We want the biaxial strain in the (001) plane at which the band gap of CaS (rock salt) reaches 2.346 eV, within 0.005 eV. PBE calculations in GPAW answer this. Only a fixed set of settings is available: -1.5, -0.75, 0, +0.75 and +1.5 %.

We begin with 0 %. This gives 2.409 eV. The result lies too high. A single run cannot show the trend. We test +1.5 % and get 2.444 eV. The value moves away from the target. We go the other way, to −0.75 %. The result is 2.379 eV. A straight line through the last two runs reaches the target at about −1.89 %. The nearest available setting is −1.5 %. It gives 2.348 eV. This meets the target of 2.346 eV. The search ends.